This entry tracks a search for the biaxial strain in the (0001) plane that brings the mean nearest-neighbour distance of Al2O3 (R-3c) to 1.8712 Å, within 0.0020 Å, using MACE-MPA-0 calculations in MACE. Bear in mind that we can only look at -3.6, -2.4, -1.2 and 0 %, since those are the settings for which runs can be done here.

Starting from −2.4 %, the first result is 1.8473 Å. The value so far is too low. Since stretching a crystal usually moves its atoms apart, the next setting to try is −1.2 %, which gives 1.8597 Å. A straight-line estimate through the last two runs lands at about −0.1 %. Since 0 % is the nearest available setting, that was run next, giving 1.8726 Å. The search is finished: the result lies within the tolerance, reached in three runs.